# Which of the crystals of space group C2/m reaches the wanted electronic permittivity

Among 9 crystals of space group C2/m, the one with an electronic permittivity of 3.91, within 0.03, was sought by calculating one candidate after another with r2SCAN+D3(BJ)-ATM in the unnamed plane-wave code. The calculations start from structures that had already been relaxed with r2SCAN.

Earlier calculations give the minimum direct gap of every candidate, and these values are collected in the following table.

| candidate | minimum direct gap (eV) |
|---|---|
| Ga2O3 | 3.1 |
| Sc2S3 | 1.7 |
| Mg2TiGeO6 | 2.9 |
| Sc2Ge2O7 | 5.2 |
| NbAlO4 | 4.3 |
| YNbO4 | 4.4 |
| Mg2GeSnO6 | 3.2 |
| LaNbO4 | 4.1 |
| Mg2SiGeO6 | 4.6 |

For crystals of space group C2/m, previous results indicate that the electronic permittivity is mostly lower when the minimum direct gap is larger, and the search made use of this.

1. The search begins with Sc2S3, which gives an electronic permittivity of 7.15.
2. To bring the value down, the search moves to a larger minimum direct gap and takes Mg2SiGeO6 (4.6 eV), which gives 3.41.
3. A straight line through the last two results puts the target at a minimum direct gap of about 4.2 eV. Of the candidates left, NbAlO4 comes nearest, at 4.3 eV, and it gives 3.90.

This is the crystal that was sought, and the search ends here.